The task: find, among 10 crystals of space group I-4m2 that contain sulfur, a crystal whose formation energy is -0.1816 eV/atom, within 0.0400 eV/atom. Each candidate gets its own PBE calculation in GPAW. From earlier calculations, each candidate has the following mean nearest-neighbour distance:

\begin{tabular}{lr}
\hline
candidate & mean nearest-neighbour distance (Å) \\
\hline
Zn3Te2S & 2.536 \\
GaInGeS4 & 2.497 \\
GeBi2Te2S2 & 2.858 \\
GeSb2S4 & 2.715 \\
SnSb2Te2S2 & 2.869 \\
Sc2GeS4 & 2.557 \\
SnBi2Te2S2 & 2.936 \\
PbBi2Te2S2 & 2.953 \\
MgZn2SeS2 & 2.409 \\
GaGeSbS4 & 2.507 \\
\hline
\end{tabular}

Among crystals of space group I-4m2 that contain sulfur, a larger mean nearest-neighbour distance mostly goes with a higher formation energy, according to earlier results. This guides our next pick. First we calculate Zn3Te2S, which gives a formation energy of -0.5368 eV/atom. We need a higher value, so we choose GeSb2S4, with a larger mean nearest-neighbour distance of 2.715 Å. Its result is -0.1575 eV/atom. That value matches the target, -0.1816 eV/atom, and the search ends after two runs.